Locating a crystal with a given band gap among crystals of space group Imm2 that contain nitrogen

In this exercise, the band gap of 11 crystals of space group Imm2 that contain nitrogen is calculated one candidate at a time, using LDA in VASP 6.6.1, until one comes within 0.1 eV of 1.2 eV. Structural relaxation was done beforehand, with PBE. Each candidate is listed below together with its mean atomic mass, which is known in advance.

| candidate | mean atomic mass (u) |
|---|---|
| AlB2N3 | 15.10 |
| Hf3Pb3N8 | 90.65 |
| YScAlN3 | 33.81 |
| Hf3Ti3N8 | 56.51 |
| Ti2WMoCN | 66.92 |
| ScGaInN3 | 45.25 |
| Hf3C3N8 | 48.83 |
| ScAlGaN3 | 30.61 |
| ZrHfNbN3 | 67.44 |
| Zr3Hf3N8 | 65.80 |
| ZrTi2TaVN5 | 48.89 |

To guide the choice, we rely on earlier results for crystals of space group Imm2 that contain nitrogen: where the mean atomic mass is higher, the band gap is mostly smaller. The first candidate is ZrTi2TaVN5, whose band gap comes out at 0.0 eV. Since the value is too low, we try ScAlGaN3, whose mean atomic mass is lower at 30.61 u. The result is 1.5 eV. The last two results, joined by a straight line, point to a mean atomic mass near 34.27 u. We therefore try YScAlN3 (33.81 u), the nearest remaining candidate, and obtain 0.5 eV. Over three runs, no crystal matched. Taking the results and the search rule together, the mean atomic mass of the crystal sought ought to lie between 30.61 u and 33.81 u. No candidate left untried has a value in that range, so the search ends here. The best result was 1.5 eV, for ScAlGaN3.